The aim is to find the pressure at which the lattice parameter a of I (I4/mmm) comes to 3.18 Å, within 0.01 Å, using r2SCAN+D3(BJ) calculations in GPAW. Calculations can be carried out only at the following settings: 0, 2, 4 and 6 GPa.

At 0 GPa, the first run gives 3.22 Å. It is known that pressure usually shortens the lattice parameters. With the current value too high, the search moves to 4 GPa, and the run returns 3.14 Å. Using a straight line through the last two runs, the estimate is about 2.0 GPa. The nearest setting, 2 GPa, yields 3.18 Å. That result lies within the tolerance, so the search stops here after three runs.